# Al2CS (R3m): setting the minimum direct gap by changing the thickness of a film with (11-20) faces

At which thickness of a film with (11-20) faces does the minimum direct gap of Al2CS (R3m) reach 0.87 eV, within 0.03 eV? Calculations with LDA in CP2K 2026.2 answer this. Relaxation of the structures was done earlier, with PBE. Only the values 3.5, 6.9, 10.4 and 13.8 Å can be sampled in the calculations.

The search begins at 3.5 Å, which gives 1.96 eV.

Run one used the outermost setting, and the value came out too high. The remaining settings are all on one side. The search moved to 10.4 Å. This run gave 0.86 eV.

This meets the target of 0.87 eV within the tolerance. The search ends.